**Finding the biaxial strain in the (10-10) plane that gives AlB5N6 (P3m1) the band gap we want**

We now use GPAW and PBEsol to find out at what biaxial strain in the (10-10) plane the band gap of AlB5N6 (P3m1) comes to 2.859 eV, allowing a tolerance of 0.007 eV. You cannot pick any setting you like, though. A run can be carried out at -3.6, -2.4, -1.2 and 0 % only.

Our first calculation is at 0 %. The result is 2.962 eV. Our first run sat at one end of the range of settings, and the value it gave was too high. The only way forward is towards the other end, so we try -1.2 % next and obtain 2.919 eV. A linear estimate from the last two runs points to about -2.9 %. The nearest setting we can use is -2.4 %, and it gives 2.880 eV. A straight line through the last two runs reaches the target at about -3.0 %. The nearest setting available is -3.6 %, which gives 2.845 eV. The search stops here without a setting that works. For -3.6 % and -2.4 %, which sit side by side among the available settings, the results lie either side of 2.859 eV but both fall outside the tolerance. The better of the two is -3.6 %, at 2.845 eV. A straight line between them crosses the target at about -3.1 %.